To find which of 8 crystals of the CsCl type that contain cobalt has an elastic constant C11 of 262.8 GPa within 5.0 GPa, I calculated the elastic constant C11 for one candidate at a time with PET-OMat-S in UPET 0.3.1.

Here are the formation energies of the candidates, taken from calculations done before:

| candidate | formation energy (eV/atom) |
|---|---|
| GaCo | -0.269 |
| HfCo | -0.400 |
| CoSn | 0.137 |
| CoGe | -0.025 |
| MnCo | -0.062 |
| AlCo | -0.608 |
| CoPt | 0.072 |
| InCo | 0.132 |

Among crystals of the CsCl type that contain cobalt, a higher formation energy has mostly gone together with a lower elastic constant C11 in earlier results, and we can use that to pick candidates. The calculation for HfCo, the first candidate, gives 232.7 GPa. We are below the target, so I chose AlCo, which has a lower formation energy (-0.608 eV/atom). The calculation gives 260.3 GPa. So this crystal is the one, found after two runs.